Here is the question. Which of these 13 crystals of four elements has a maximum zone-centre phonon frequency without LO shift of 223.7 cm⁻¹, within 30.0 cm⁻¹? We calculate the maximum zone-centre phonon frequency without LO shift one candidate at a time, with PET-OMat-S in UPET.

From earlier calculations, we already know the mean nearest-neighbour distance of each candidate. Here they are.

```
candidate,structure,mean nearest-neighbour distance (Å)
Nb2Si2Ge3C,Amm2,2.190
Mg2HgTe2S,P3m1,2.661
ZnPbTeSe,P3m1,2.679
Li4CuAgBi2,R3m,2.846
AlCuTeS,I2_12_12_1,2.403
Cd3BiAs2N,P-6m2,2.493
SrRuNO2,P4/mmm,2.117
Ag2AuPdSn2,P4/nmm,2.802
Nb2NiSnO8,C2/m,1.898
Al4NiCu2Ag,Pmmm,2.578
Ni5IrWMo,Amm2,2.542
HfNb7C2N6,Pmm2,2.225
Sc2Al3BN6,Cm,1.829
```

Earlier results give us a hint for crystals of four elements. Those with a larger mean nearest-neighbour distance mostly have a lower maximum zone-centre phonon frequency without LO shift. We let this guide the choice.

Take Al4NiCu2Ag first. It gives 347.2 cm⁻¹. The value is above the target. Next comes a crystal with a larger mean nearest-neighbour distance: ZnPbTeSe, at 2.679 Å. Its result is 175.2 cm⁻¹. A linear estimate from the last two points says the mean nearest-neighbour distance should be about 2.651 Å. The closest remaining candidate is Mg2HgTe2S, with 2.661 Å. Its result is 332.2 cm⁻¹. Look at the window first. By our rule and the results, the mean nearest-neighbour distance we want sits between 2.661 Å and 2.679 Å. Now look at what is left to try. Nothing untried lands between those two values. The nearest result came from ZnPbTeSe, with 175.2 cm⁻¹.